Using SevenNet-l3i5 in SevenNet 0.13.0, we look for the biaxial strain in the (001) plane at which the volume per atom of MnFe2Co8Ni (Cmm2) equals 11.224 Å³ to within 0.020 Å³. Keep in mind that calculations are available only at -3.6, -2.4, -1.2 and 0 %, so the answer has to be one of these settings.

The first run, at 0 %, gives 11.326 Å³. So far the result is too high. Recall that stretching a crystal usually gives it more volume. Following that, we try -1.2 % next and obtain 11.228 Å³. That is close enough to the target of 11.224 Å³, and the search ends after two runs.